### Finding the pressure at which SnSe2 (CdI2 type) has the wanted lattice parameter a

At which pressure does SnSe2 (CdI2 type) reach a lattice parameter a of 3.8249 Å, within 0.0060 Å? We settle this with PBE+D3(BJ) calculations done in GPAW 26.7.0. The calculations can be done at 0, 2, 4, 6 and 8 GPa and at no other settings.

Our first calculation was done at 0 GPa. It gives 3.8351 Å.

Our current value was too high. Physics helps here: pressure usually shortens the lattice parameters. That fixes the side of the next setting, 2 GPa, and the run there gave 3.8071 Å. The target of 3.8249 Å lies between the results for 0 GPa and 2 GPa, which are neighbouring settings, but neither result falls within the tolerance. The closest is 0 GPa, at 3.8351 Å. A straight line between the two results reaches the target at about 0.7 GPa.